At which biaxial strain in the (110) plane does the strain normal to the plane of MnFe3 (P4/mmm) reach -1.61 %, to within 0.20 %? Calculations with RPBE in VASP can answer that. The search is confined to -2, -1, +1 and +2 %, as these are the only settings at which runs can be made.

To begin with, a calculation at +1 % yields -1.20 %. The result so far is too high, and physics points the way: a crystal that is stretched in a plane usually gets thinner across it. Moving accordingly to +2 % gives -2.22 %. The two neighbouring settings +1 % and +2 % straddle the target of -1.61 %, but neither result is close enough to count. The smaller miss belongs to +1 %, with -1.20 %. Joining the two results with a straight line puts the target at about +1.4 %.